To find the biaxial strain in the (001) plane at which Cs2BrCl (P4/mmm) has a minimum direct gap of 5.72 eV (within 0.01 eV), I ran a series of HSE06 calculations in Quantum ESPRESSO. Before these calculations, the structures were relaxed with a different method, PBEsol. The available settings are limited to 0, +1.2, +2.4 and +3.6 %, so the answer has to be taken from among these.

At 0 %, the calculation gives 5.90 eV.
Since the starting point was an extreme setting and the result was too high, the search can only move in one direction. The next candidate is +2.4 %, and it yields 5.79 eV.
Linearly, the target would be reached at about +3.9 %. The nearest setting available is +3.6 %, and it yields 5.72 eV.
That is close enough to the target of 5.72 eV, and the search concludes after three runs.